The shear strain between [110] and [001] that gives BeSe (zinc blende) a chosen minimum direct gap

At which shear strain between [110] and [001] does the minimum direct gap of BeSe (zinc blende) reach 4.252 eV? A deviation of 0.020 eV is allowed. The runs use PBE in Quantum ESPRESSO. The settings at which a calculation may be performed are restricted to 0, +1.5, +3 and +4.5 %.

At +3 %, the first run yields 4.059 eV. Too low so far. One point cannot show the trend. The next run is at +1.5 %, and it gives 4.171 eV. A linear estimate puts the target near +0.4 %. The nearest setting available is 0 %. There the result is 4.246 eV. The target is 4.252 eV, and this is within the tolerance. We stop here.

All runs are collected in the table below. The order is the order of calculation.

```
strain (%)  minimum direct gap (eV)
3                             4.059
1.5                           4.171
0                             4.246
```